Exercise: screening crystals that contain tin by formation energy

We look for a crystal with a formation energy of -0.90 eV/atom, give or take 0.10 eV/atom, among 12 crystals that contain tin. The calculations use LAK in VASP 6.6.1 and are done for one candidate at a time.

The table below lists the volume per atom for each candidate, taken from earlier calculations.

```
candidate              volume per atom (Å³)
GeSn2P4 (P2_1/m)                       28.5
TiSnPb2O6 (R3m)                        13.3
Si2GeSn (P-4m2)                        25.1
Pt7Sn (Fm-3m)                          16.5
Ca2TiSnO6 (Fm-3m)                      12.4
GeSn (I-4m2)                           24.7
Si3Ge5Sn2 (Imm2)                       25.2
Ge3Sn3Pb4 (Imm2)                       36.7
TiPtSn (half-Heusler)                  20.4
BaTiSnPbO6 (Pm)                        13.7
ZrHfSn2O6 (P4/mmm)                     14.4
SiGeSn2 (R3m)                          29.7
```

Among crystals that contain tin, a larger volume per atom mostly goes with a higher formation energy, according to earlier results. This helps us choose the next candidate.

1. A calculation for Si3Ge5Sn2 comes first and yields 0.08 eV/atom.
2. Too high. We therefore choose TiPtSn, whose volume per atom is smaller (20.4 Å³), and find -0.88 eV/atom.

This is the crystal we were looking for, so the search ends after two runs.